The aim is to establish, by PBE calculations in VASP, the biaxial strain in the (001) plane at which the mean nearest-neighbour distance of CoNi3Si4 (Pmc2_1) equals 2.285 Å to within 0.001 Å. For this study, calculations are possible at 0, +0.8, +1.6 and +2.4 % and at no other setting.

At +1.6 % the result is 2.289 Å.
The value so far is too high. Since stretching a crystal usually moves its atoms apart, the next setting is +0.8 %, on the side this indicates. It gives 2.285 Å.
The value falls within tolerance, which concludes the search after two runs.